# Strain along [111] under uniaxial stress as a control on the uniaxial stress of Mn6AlGaC2 (Fm-3m)

The aim here is to find the strain along [111] under uniaxial stress at which Mn6AlGaC2 (Fm-3m) attains a uniaxial stress of −4.49 GPa, to within 0.40 GPa. The uniaxial stress is computed with PBE in GPAW. It should be kept in mind that the calculations were restricted to -1.6, -0.8, +0.8 and +1.6 %.

We begin at −0.8 %, where the calculation yields −2.18 GPa. The current value is too high, and the physics offers a clear guide here: more stretching needs more tensile stress. Following this, the search turns to −1.6 %, where the value is −4.42 GPa. The value falls within the tolerance, and the search stops here, having used two runs.